Which of the crystals with the wurtzite structure has the required formation energy

The task is to find a crystal with a formation energy of -0.1826 eV/atom, within 0.0300 eV/atom, among 8 crystals with the wurtzite structure. The formation energy of each candidate is computed separately with LDA in the unnamed plane-wave code.

The volume per atom of each candidate is known from earlier calculations and is listed below.

| candidate | volume per atom (Å³) |
|---|---|
| GeSn | 27.721 |
| GaAs | 21.968 |
| BP | 11.319 |
| TaN | 12.536 |
| BN | 5.755 |
| InAs | 27.343 |
| AlAs | 22.291 |
| NbN | 12.664 |

The choice is guided by a trend seen in earlier results for crystals with the wurtzite structure: a larger volume per atom mostly comes with a higher formation energy.

We begin with NbN and obtain -1.0592 eV/atom.

This is too low, so a crystal with a larger volume per atom is tried next: InAs, whose volume per atom is 27.343 Å³. It gives -0.1940 eV/atom.

Since this agrees with the target -0.1826 eV/atom, the crystal sought has been found.